I am looking for the biaxial strain in the (100) plane at which the density of Ta2WMoSi8 (Cmm2) comes to 8.905 g/cm³ (within 0.020 g/cm³), using PBE in VASP. For this question I am limited to the settings -3, -2, -1 and 0 %, and I cannot place runs between them.

I started at 0 %, which gives 8.446 g/cm³. The value so far was too low. Since stretching a crystal usually lowers its density, I moved to −1 %, on the side this points to, and obtained 8.591 g/cm³. The linear estimate from the last two runs is about −3.2 %. At −3 %, the nearest setting I can use, the result is 8.895 g/cm³. That is close enough to the target of 8.905 g/cm³, and the search ends here.